Here the task is to pick, out of 9 crystals that contain gallium, one whose Young's modulus is 151.6 GPa, within 5.0 GPa. Each candidate is run separately with SevenNet-l3i5+D3(BJ) in SevenNet. For each candidate, the volume per atom is available from earlier calculations:

```
candidate      structure  volume per atom (Å³)
GaInP2              P3m1                22.778
GaIn5Sb5As            Cm                32.836
GaInCu2O4          P-3m1                12.447
AlGa2In3Se4S2         Cm                25.975
GaIn5Se6              Cm                28.879
AlGaIn6N8             Pm                14.545
YAl2Ga2InN6           C2                12.807
ScGaCu2O4           C2/m                11.854
GaIn5Sb6              Cm                33.958
```

The choice is guided by a trend seen in earlier results for crystals that contain gallium: a larger volume per atom mostly goes with a lower Young's modulus.

1. Starting with GaIn5Sb6, the result is 33.5 GPa.
2. That is too low, so a crystal with a smaller volume per atom comes next: YAl2Ga2InN6, whose volume per atom is 12.807 Å³. It gives 154.2 GPa.

Close enough: this is the crystal that was wanted.